**Selection by density from crystals that contain antimony**

For 12 crystals that contain antimony I look for a density of 6.734 g/cm³, allowing 0.100 g/cm³. The density is calculated in CP2K with LDA, one candidate after another.

Each candidate's mean atomic mass is given below. These values are known before the search starts.

```json
[
  {"candidate": "B3SbO6 (C2)", "mean atomic mass (u)": 25.0},
  {"candidate": "NiSb (NiAs type)", "mean atomic mass (u)": 90.2},
  {"candidate": "Sn2Sb2O5 (P-3m1)", "mean atomic mass (u)": 62.3},
  {"candidate": "KSbO3 (R-3)", "mean atomic mass (u)": 41.8},
  {"candidate": "Bi2SbTe3 (P3m1)", "mean atomic mass (u)": 153.8},
  {"candidate": "Si3Sb4 (P6_3/m)", "mean atomic mass (u)": 81.6},
  {"candidate": "GaSb (P4/mmm)", "mean atomic mass (u)": 95.7},
  {"candidate": "CaZnGeSb2 (P-6m2)", "mean atomic mass (u)": 84.3},
  {"candidate": "SbAs3 (Pm)", "mean atomic mass (u)": 86.6},
  {"candidate": "Ge2BiSbTe5 (R3m)", "mean atomic mass (u)": 123.8},
  {"candidate": "BiSbO4 (Cmmm)", "mean atomic mass (u)": 65.8},
  {"candidate": "Ga2Sb2Te3Se3 (C2/m)", "mean atomic mass (u)": 100.3}
]
```

For crystals that contain antimony, earlier results show that a higher density mostly comes with a higher mean atomic mass. This guides my choice among the candidates. I start with GaSb and obtain 6.945 g/cm³. That is too high, so I turn to a crystal with a lower mean atomic mass: NiSb, whose mean atomic mass is 90.2 u. It gives 9.043 g/cm³. The result for NiSb moved away from the target, against the rule of thumb, so mean atomic mass is not all that counts. I continue the search. To bring the value down I take KSbO3, whose mean atomic mass of 41.8 u is lower. It yields 4.600 g/cm³. From the last two results, a straight line points to a mean atomic mass of about 65.0 u. I take BiSbO4, whose mean atomic mass of 65.8 u is the closest remaining, and get 7.667 g/cm³. A straight line through the last two results puts the target at a mean atomic mass of about 58.5 u. Of the candidates left, Sn2Sb2O5 comes nearest with 62.3 u, and it gives 6.737 g/cm³. This is the crystal I was looking for.